The goal is a crystal with an effective electron mass of 0.280 mₑ, within 0.010 mₑ, from among 10 crystals that contain carbon. Each candidate is computed separately using HSE06 in the unnamed code. Earlier calculations give the band gap for every candidate. The values are as follows.

\begin{tabular}{lrr}
\hline
candidate & structure & band gap (eV) \\
\hline
MgBe7C4 & P-43m & 1.7 \\
CuSeCN & R3m & 3.1 \\
Ga4C3 & R-3m & 1.1 \\
Cu4Se3C4SN4 & R3m & 3.2 \\
MgZnC2N4 & P2/m & 3.4 \\
Hf2CN4 & P-3m1 & 3.5 \\
CuCSN & R3m & 3.5 \\
SiC & zinc blende & 2.2 \\
ZnCN2 & R-3m & 3.5 \\
HgCN2 & R-3m & 1.8 \\
\hline
\end{tabular}

For crystals that contain carbon, earlier results indicate that the effective electron mass is mostly larger where the band gap is larger. This serves as a guide.

The first candidate is CuCSN. Its effective electron mass comes out as 0.509 mₑ.

The result exceeds the target. The next candidate should have a smaller band gap, and HgCN2, at 1.8 eV, is chosen. It yields 0.471 mₑ.

Since the value is too high, the search moves to a smaller band gap. Ga4C3, with 1.1 eV, gives 0.216 mₑ.

A value below the target calls for a larger band gap. The choice is MgBe7C4, whose band gap is 1.7 eV, and its result is 0.281 mₑ.

The result matches the target of 0.280 mₑ within the tolerance. This crystal is the one looked for.